Which of 11 crystals of space group P3m1 that contain phosphorus has a minimum direct gap of 2.5 eV, within 0.1 eV? We answer this by calculating one candidate at a time with GLLB-SC in GPAW 26.7.0. Structural relaxation was done beforehand, with r2SCAN. We already know the mean atomic mass of all candidates, as listed here.

| candidate | mean atomic mass (u) |
|---|---|
| SrMg2AsP | 48.43 |
| Ga2InP3 | 57.86 |
| AlInAsP | 61.92 |
| CaMg2AsP | 38.92 |
| AlGa3P4 | 45.01 |
| In2AsP | 83.88 |
| Ga2AsP | 61.34 |
| In3AsP2 | 80.22 |
| Al2InP3 | 43.62 |
| AlIn3AsP3 | 67.41 |
| Al2AsP | 39.96 |

Among crystals of space group P3m1 that contain phosphorus, a higher mean atomic mass mostly goes with a smaller minimum direct gap, as earlier results show. We use this to choose which candidate to calculate.

We start with In2AsP and obtain a minimum direct gap of 0.6 eV. That is too low, so a crystal with a lower mean atomic mass is next: Ga2AsP, with a mean atomic mass of 61.34 u. It gives 1.7 eV. Linear estimate from the last two points: a mean atomic mass of about 44.95 u. The closest remaining candidate is AlGa3P4, at 45.01 u, and it yields 2.5 eV. The search is complete: this is the crystal we were after, found after three runs.